Among 8 crystals of space group R3m, I wanted to find one with a Fermi velocity of 1.86 ×10⁵ m/s, allowing 0.20 ×10⁵ m/s. Rather than calculating all of them, I computed the Fermi velocity with PBE in CP2K for one candidate after another. Before these calculations, I relaxed the structures with a different method, PBE+D3(BJ).

For each candidate the mean atomic mass is already known. It is listed in the following table.

| candidate | mean atomic mass (u) |
|---|---|
| SnSeS | 76.58 |
| TiSeS | 52.97 |
| TaS2 | 81.69 |
| ZrSeS | 67.42 |
| NbSe2 | 83.62 |
| VTeSe | 85.84 |
| NiPtTe2 | 127.24 |
| ZrTeSe | 99.27 |

Earlier results for crystals of space group R3m show that those with a higher mean atomic mass mostly have a higher Fermi velocity. I use this to guide the choice of the next candidate.

I began with NiPtTe2, for which the Fermi velocity comes out as 6.94 ×10⁵ m/s. Since the value exceeds the target, the next candidate should have a lower mean atomic mass. I chose ZrSeS (67.42 u) and obtained 1.80 ×10⁵ m/s. I stop here, since this crystal meets the target of 1.86 ×10⁵ m/s.